Longitudinal speed of sound screening across crystals of space group P3m1

The task is to find which of 10 crystals of space group P3m1 has a longitudinal speed of sound of 3.23 km/s, within 0.20 km/s. Single-candidate runs with PET-OMAD-S in UPET are used. Candidates and their known mean atomic mass:

| candidate | mean atomic mass (u) |
|---|---|
| Al2InN3 | 35.1 |
| Al3Ga3Sb5P | 77.5 |
| Zr2Si4Ge3C3 | 45.7 |
| Al3BAs2P2 | 37.9 |
| CuAsS2 | 50.6 |
| ZrTiNbN3 | 45.7 |
| Cd5HgSeS5 | 83.5 |
| BaGaSnH | 81.7 |
| MgZn3Te2S2 | 67.5 |
| CdHg3TeS3 | 117.2 |

The selection uses a trend seen in earlier results for crystals of space group P3m1: a higher mean atomic mass mostly comes with a lower longitudinal speed of sound.

First, BaGaSnH is calculated, giving 3.56 km/s.

Above target, so the next choice is Cd5HgSeS5, with a higher mean atomic mass of 83.5 u. It yields 3.80 km/s.

With Cd5HgSeS5 the result moved away from the target. The dependence on mean atomic mass is only approximate, and further candidates are tried. Since the result exceeds the target, the search turns to CdHg3TeS3, whose mean atomic mass is higher, at 117.2 u. Its result is 3.11 km/s.

This crystal satisfies the tolerance for the target value 3.23 km/s, which ends the search after three runs.